Using LDA in Quantum ESPRESSO, we calculate the minimum direct gap of Al2GaInN4 (P-42m) at several values of the biaxial strain in the (100) plane until it reaches 1.814 eV, within 0.030 eV. Calculations are available only at 0, +1.5, +3 and +4.5 %, so the answer has to be chosen from among these settings.

Starting at +4.5 %, the result is 1.636 eV. We started at one end of the available settings, and the value there is too low. Only the settings on the opposite side can help, so the next run uses +1.5 % and yields 1.895 eV. Drawing a straight line through the last two results, we expect the target near +2.4 %. We therefore run at +3 %, the closest available setting, and obtain 1.759 eV. Although 1.814 eV falls between the results for the neighbouring settings +1.5 % and +3 %, neither of them comes within the tolerance, so the search ends without a match. Of the two, +3 % comes closest with 1.759 eV, and interpolating linearly between them puts the target near +2.4 %.

Taken together, the runs described so far are these, listed in the order in which they were performed:

| strain (%) | minimum direct gap (eV) |
|---|---|
| 4.5 | 1.636 |
| 1.5 | 1.895 |
| 3 | 1.759 |